## Finding a target effective electron mass among crystals that contain caesium

Among 10 crystals that contain caesium, which one has an effective electron mass of 1.629 mₑ (within 0.050 mₑ)? We compute candidates singly with mBJ in VASP 6.6.1. The structures come from a prior relaxation with r2SCAN.

For each candidate, the table gives the band gap known from earlier calculations.

| candidate | structure | band gap (eV) |
|---|---|---|
| Cs2SnPbF6 | P4/mmm | 2.87 |
| CsZnCl3 | cubic perovskite | 3.62 |
| CsBiF4 | R-3m | 5.86 |
| Cs4TeSe5 | Cm | 1.46 |
| Cs2LiLuCl6 | R-3m | 6.80 |
| Cs3As | Fm-3m | 1.41 |
| Cs2Te3 | Cmc2_1 | 0.95 |
| CsLuTi2O6 | Amm2 | 3.30 |
| Cs2PtI6 | Fm-3m | 1.10 |
| CsLiZnF4 | P4/mmm | 6.78 |

Among crystals that contain caesium, a larger band gap mostly goes with a larger effective electron mass, according to earlier results. This guides our choice of candidates.

Cs2SnPbF6 comes first. Its effective electron mass is 0.468 mₑ. Since the value is too low, we choose Cs2LiLuCl6, with a larger band gap of 6.80 eV, and obtain 1.605 mₑ. That matches the target 1.629 mₑ within the tolerance, and the search stops at this crystal after two runs.